Matching a required band gap among crystals of space group R3m that contain phosphorus

A band gap of 0.869 eV, within 0.070 eV, is the target for a search among 14 crystals of space group R3m that contain phosphorus. The calculations use r2SCAN in VASP 6.6.1, one candidate after another. Structural relaxation preceded these calculations and used PBE.

For each candidate, the mean atomic mass is already available:

| candidate | mean atomic mass (u) |
|---|---|
| AlIn3AsP3 | 67 |
| Ga3InSb3P | 90 |
| SnPbBiP | 141 |
| Al2In2As3P | 67 |
| AlInP2 | 51 |
| Ga3In2Sb4P | 96 |
| Al3Ga2As3P2 | 51 |
| Al8AsP7 | 32 |
| HfTi3P3C | 53 |
| B2PN | 17 |
| In5Sb4P | 109 |
| Al3In2As3P2 | 60 |
| MgRuP2 | 47 |
| Al5AsP4 | 33 |

The search is guided by a trend seen in earlier results for crystals of space group R3m that contain phosphorus: where the mean atomic mass is higher, the band gap is mostly smaller.

1. The calculation for Al3In2As3P2 comes first and yields 1.251 eV.
2. This is too high, so the next candidate has a higher mean atomic mass: AlIn3AsP3, at 67 u. It gives 0.909 eV.

This is the crystal that was looked for, and the search stops here.